The mean nearest-neighbour distance of Rb2Sn2I3Cl3 (Pmmm) depends on the pressure. The aim is a value of 3.104 Å, within 0.004 Å. The runs use PBE in GPAW 26.7.0. Calculations are available only at 0, 0.5, 1 and 2 GPa.

The search starts at 2 GPa. The result is 3.045 Å. A result that is too low calls for a change of setting. The change is chosen because pressure usually brings the atoms closer together. 0.5 GPa is taken next. It yields 3.102 Å. This value is close enough to the target. The search is complete.